The question is which of 13 crystals that contain titanium has a density of 3.6 g/cm³, within 0.2 g/cm³. We calculate the density for one candidate at a time, with optB88-vdW in CP2K 2026.2.

Before the search, the mean atomic mass of each candidate is available. The values are these:

| candidate | mean atomic mass (u) |
|---|---|
| TiSiGe (Fdd2) | 49.53 |
| TiAl2 (Cmmm) | 33.94 |
| Ba2TiPbO6 (Fm-3m) | 62.57 |
| TiNbAlC (P-6m2) | 44.94 |
| ZrHfTi2Te8 (P2/m) | 115.52 |
| Hf3Ti2NbN6 (C2/m) | 67.35 |
| TiTaSi (P4/nmm) | 85.63 |
| HfTiN2 (P-6m2) | 63.59 |
| TiOs (CsCl type) | 119.05 |
| Ti2Ta3NbC6 (C2) | 66.96 |
| Ti2CS (P6_3/mmc) | 34.95 |
| TiSn3Te4S4 (C2/m) | 86.89 |
| TiWTe2S2 (P-6m2) | 91.84 |

Previous results for crystals that contain titanium suggest a rule we can use here: a higher mean atomic mass mostly comes with a higher density. We pick candidates accordingly.

We start with TiWTe2S2 and obtain a density of 6.7 g/cm³.

The result is above the target. We therefore choose a candidate with a lower mean atomic mass, namely Ba2TiPbO6 (62.57 u), and obtain 7.1 g/cm³.

Against expectation, the value for Ba2TiPbO6 moved away from the target. We keep in mind that the mean atomic mass is only a rough guide and carry on. Since we are above the target, we move to a lower mean atomic mass. TiAl2, at 33.94 u, gives 3.5 g/cm³.

That meets the target of 3.6 g/cm³, so the search stops with this crystal.